Runs with PBEsol in VASP are used to locate the pressure at which the mean nearest-neighbour distance of SrRuO3 (Cmcm) equals 2.076 Å, within 0.003 Å. The calculations can be done at 0, 5, 10 and 20 GPa and at no other settings.

Initial setting 10 GPa. Result: 2.061 Å. Value too low at this point. Because pressure usually brings the atoms closer together, the correction points toward 0 GPa. Run at 0 GPa: 2.089 Å. A straight line through the last two runs reaches the target at about 4.6 GPa. Nearest available setting 5 GPa: 2.074 Å. The target was 2.076 Å, and this result is within tolerance. Done.